The question is at which strain along [001] under uniaxial stress the mean nearest-neighbour distance of KAuO2 (Cmcm) reaches 2.201 Å, within 0.001 Å. I answer it with PBE calculations in VASP. The available runs cover -2, -1, 0, +1 and +2 %, with nothing in between.

My first run is at 0 %. It gives 2.198 Å.

The value so far is too low. Since stretching a crystal usually moves its atoms apart, I move to +2 %, which gives 2.205 Å.

The linear estimate from the last two runs puts the target at about +0.9 %. At +1 %, the closest setting I can use, the value is 2.201 Å.

That is within the tolerance, and the search stops here.